**Selecting from crystals that contain lanthanum by volume per atom**

Which of 9 crystals that contain lanthanum has a volume per atom of 18.2 Å³, within 0.5 Å³? We calculate the volume per atom with r2SCAN in VASP, one candidate at a time. For every candidate, the mean atomic mass is known in advance:

| candidate | mean atomic mass (u) |
|---|---|
| LaAg (CsCl type) | 123.4 |
| LaZn2Re2 (I4/mmm) | 128.4 |
| LaRuAsO (P4/nmm) | 82.7 |
| LaC2 (I4/mmm) | 54.3 |
| LaScO3 (Pnma) | 46.4 |
| LaGa3N4 (P3m1) | 50.5 |
| LaH3O3 (P6_3) | 27.1 |
| LaLuAs2 (R-3m) | 115.9 |
| La2O3 (P6/mmm) | 65.2 |

Among crystals that contain lanthanum, earlier results show that a higher mean atomic mass mostly goes with a larger volume per atom. This guides the choice. The search begins with LaScO3, whose volume per atom is 13.4 Å³. The value is too low. Next comes LaRuAsO, with a higher mean atomic mass of 82.7 u, and it gives 18.2 Å³. That is within the tolerance, so this crystal is the one sought. The search stops here.